We seek, among 10 crystals that contain cadmium, a crystal with a formation energy of −1.28 eV/atom. A deviation of 0.06 eV/atom is accepted. Each candidate is calculated separately with PBEsol, using VASP.

Each candidate's volume per atom is available from earlier calculations. These values appear in the table that follows.

```
candidate,structure,volume per atom (Å³)
Mg2CdSn,F-43m,22.898
In2Cd3O6,R3m,15.001
Cd6As3P,R-3m,24.889
Mg4CdS5,P3m1,22.971
AlGa3Cd2Se8,C2,25.269
In2CdSe4,I-4,28.219
MgAl2Ga2CdO8,Imm2,10.533
Cd4SiSnO8,C2/m,12.971
Cd4Si3GeAs4P4,P1,22.610
In4CdAs4S,R3m,27.636
```

Among crystals that contain cadmium, a larger volume per atom mostly goes with a higher formation energy. We use this to guide the search. The search starts with Cd4Si3GeAs4P4, which gives −0.12 eV/atom. The value is too high. A smaller volume per atom is called for, so Cd4SiSnO8 comes next (12.971 Å³). The result is −1.53 eV/atom. A straight line through the two latest results suggests a volume per atom of about 14.680 Å³. Since In2Cd3O6 lies nearest, at 15.001 Å³, it is calculated next. The value is −1.28 eV/atom. The result matches the target of −1.28 eV/atom. This crystal is the one sought.